**Finding the thickness of a film with (11-20) faces that gives AlAg (WC type) a chosen mean nearest-neighbour distance**

This search looks for the thickness of a film with (11-20) faces that gives AlAg (WC type) a mean nearest-neighbour distance of 2.6878 Å ± 0.0020 Å. The runs are made with PBEsol in VASP 6.6.1. The available settings are limited to 5.8, 7.3, 8.8 and 10.2 Å.

The search begins at 10.2 Å, which gives 2.6949 Å. The first run used an end setting. Its result is too high. So the remaining candidates all lie on one side. The run at 8.8 Å comes next. It yields 2.6876 Å. This meets the target of 2.6878 Å. The search took two runs.